We want the biaxial strain in the (001) plane that brings the band gap of Cd2Sb2O7 (Fd-3m) to 0.42 eV. A deviation of up to 0.01 eV is accepted. The runs use PBE, in VASP. We can only run the calculations at -3, -2, -1 and 0 %.

Run one, at 0 %, returns 0.37 eV.

The first setting was the outermost one available. Its value was too low. So the remaining choices all lie on one side. We try -2 % next and obtain 0.48 eV.

A linear estimate from the last two points puts the target near -0.9 %. We run at -1 %, the closest setting on offer, and get 0.42 eV.

The target is met, so the search finishes.